## Searching crystals that contain tellurium for a given minimum direct gap

Which of 11 crystals that contain tellurium has a minimum direct gap of 0.37 eV, within 0.06 eV? This is answered by calculating the minimum direct gap of one candidate at a time, with LDA in GPAW. Before these calculations, all structures were relaxed with a different method, r2SCAN. The table below lists the mean atomic mass of each candidate, which was known before the search began.

```
candidate   structure  mean atomic mass (u)
ScAlCdTe4         I-4                  99.2
Li2TiTeO6          R3                  28.5
Zn3Te2Se         P3m1                  88.4
Sr4Te3S         Pm-3m                  95.7
SnPb2Te2Se      P-3m1                 144.5
InTlTe2        I4/mcm                 143.6
ZnCd3Te4           Pm                 114.1
Ca4Te3S         Pm-3m                  71.9
Zn6Te5S         P-4m2                  88.5
Pb4TeSe2S        C2/m                 143.3
GeTe              R3m                 100.1
```

Within crystals that contain tellurium, previous results show an opposite trend between the two properties: as the mean atomic mass increases, the minimum direct gap mostly decreases. The next candidate is chosen with this in mind.

1. SnPb2Te2Se is calculated first, with a result of 0.30 eV.
2. The last result is too low, so a crystal with a lower mean atomic mass is next: Pb4TeSe2S, whose mean atomic mass is 143.3 u. It gives 0.37 eV.

This crystal fits the search, and no further candidates are needed.